## Longitudinal speed of sound of crystals that contain zinc: search for a target value

The search looks among 11 crystals that contain zinc for one with a longitudinal speed of sound of 5.81 km/s, within 0.10 km/s. Candidates are calculated one by one with MACE-MPA-0 in MACE 0.3.16.

The table lists the known mean atomic mass of every candidate.

\begin{tabular}{lr}
\hline
candidate & mean atomic mass (u) \\
\hline
Mg2Zn2CdS5 (Imm2) & 45 \\
ZnCdSn2Sb4 (Aem2) & 113 \\
Zn6CuO7 (Imm2) & 41 \\
ZnS (wurtzite) & 49 \\
MgZnGeO4 (I2\_12\_12\_1) & 32 \\
Zn5HgSe3S3 (P3m1) & 72 \\
Mg3Zn2CdO6 (P3m1) & 34 \\
ZnAl4Ni (I422) & 39 \\
Zn3CdO4 (Pm-3m) & 47 \\
ZnCu2SiSe2S2 (C2) & 55 \\
Mg3ZnSi4N8 (P1) & 23 \\
\hline
\end{tabular}

For crystals that contain zinc, earlier results link the mean atomic mass to the longitudinal speed of sound: where the mean atomic mass is higher, the longitudinal speed of sound is mostly lower. The choice of candidates follows this.

1. A first calculation for Mg2Zn2CdS5 yields 5.19 km/s.
2. The target lies above this value, so Mg3Zn2CdO6, at a lower mean atomic mass of 34 u, is calculated next: 6.74 km/s.
3. A straight line through the last two results puts the target at a mean atomic mass of about 41 u. Zn6CuO7 comes nearest among those left, at 41 u, and gives 5.58 km/s.
4. A straight line through the last two points suggests a mean atomic mass of about 40 u, so ZnAl4Ni, with 39 u, is next. It gives 6.18 km/s.

Expected range for the mean atomic mass: 39 u to 41 u, from the results so far and the search rule. Target: 5.81 km/s. No untried candidate falls inside this range. Nearest computed value: 5.58 km/s, for Zn6CuO7.